This workflow looks for the pressure that brings the mean nearest-neighbour distance of Hf3Nb3C4 (P3m1) to 2.1977 Å, allowing a deviation of 0.0020 Å, and answers the question with r2SCAN calculations in VASP. Calculations are limited to a fixed set of settings, namely 0, 4, 8, 12 and 16 GPa.

The search begins at 0 GPa, where the calculation gives 2.2068 Å.
The value obtained so far is too high. Because pressure usually brings the atoms closer together, the search moves to 8 GPa, which gives 2.1872 Å.
A linear estimate based on the last two runs gives about 3.7 GPa, and the run at the nearest available setting, 4 GPa, results in 2.1967 Å.
With this, the target of 2.1977 Å is met within the tolerance, and no further runs are needed.

Each run mentioned above appears in the table below, listed in the order of execution.

```
pressure (GPa)  mean nearest-neighbour distance (Å)
0                                            2.2068
8                                            2.1872
4                                            2.1967
```